## Finding the biaxial strain in the (0001) plane that gives GaGe2SbTe5 (P3m1) the wanted strain normal to the plane

Question for this entry: at which biaxial strain in the (0001) plane does the strain normal to the plane of GaGe2SbTe5 (P3m1) come to 1.79 % (within 0.30 %)? I answer it with rev-vdW-DF2 runs in VASP 6.6.1. My runs have to be done at one of -3, -1.5, +1.5 and +3 %.

I started at -3 % and got 3.13 %. Result is too high. From physics, a crystal that is stretched in a plane usually gets thinner across it. Next I ran +1.5 %, and it gave -1.76 %. Drawing a straight line through the last two points puts the target near -1.8 %. At -1.5 %, the nearest available, the result is 1.62 %. -1.5 % gives 1.62 % and meets the target of 1.79 %. Total: three runs.